To find the biaxial strain in the (001) plane at which the volume per atom of Zr2TaCo2Si3 (Cmc2_1) comes to 14.62 Å³ within 0.03 Å³, we ran PET-OMat-S calculations in UPET 0.3.1. Only the settings -1.6, -0.8, 0, +0.8 and +1.6 % were available for the runs.

The first run, at 0 %, gave 14.96 Å³. Because stretching a crystal usually gives it more volume and the last result was too high, the next setting followed directly: -0.8 %. Its run gave 14.79 Å³. Following a straight line through the last two points, the target should be reached near -1.60 %. We used -1.6 %, the nearest available setting, and obtained 14.64 Å³. The value was within the tolerance, so we stopped after three runs.